We want a volume per atom of 10.19 Å³ for HfTiN2 (P-6m2), within 0.01 Å³. The setting to change is the share of Ti replaced by Mo. All runs are LDA calculations in VASP. We can only run the calculation at 0, 33.3, 66.7 and 100 %. No other settings are available.

The first run, at 100 %, gives 10.36 Å³.

The first run already sat at an end of the range and came out too high. So the search can only move in one direction. We try 66.7 % next. It gives 10.24 Å³.

This is closer, but still short of the target. The next run is at 33.3 %, further on. The result is 10.19 Å³.

This is close enough to 10.19 Å³. The search ends after three runs.